**Sheets that contain selenium: search for a given ionisation energy**

To find which of 8 sheets that contain selenium reaches an ionisation energy of 5.17 eV within 0.03 eV, we ran MS2 calculations in GPAW, one candidate at a time. The structures used here had been relaxed beforehand with rev-vdW-DF2.

Values of band gap for all candidates were available from earlier calculations:

```
candidate          form  band gap (eV)
MoSe2      single layer           1.50
Sn2TeSe    single layer           0.38
GeSnSe2    single layer           0.84
SnSe           3 layers           0.81
Ge2TeSe    single layer           0.62
WSe2           2 layers           1.45
Pb2TeSe    single layer           0.92
Ge2SeS     single layer           1.44
```

Earlier results had shown that, for sheets that contain selenium, the band gap and ionisation energy mostly rise together, a larger band gap going with a higher ionisation energy. This informed the choice.

1. First calculated was Ge2TeSe, with an ionisation energy of 4.35 eV.
2. The value was below the target. We moved to a larger band gap and took Ge2SeS (1.44 eV), which gave 4.75 eV.
3. Too low. The next candidate, MoSe2, had a larger band gap of 1.50 eV and came out at 5.46 eV.
4. The value was above the target. We moved to a smaller band gap and took WSe2 (1.45 eV), which gave 5.18 eV.

That matched the target of 5.17 eV, and no further crystals were checked.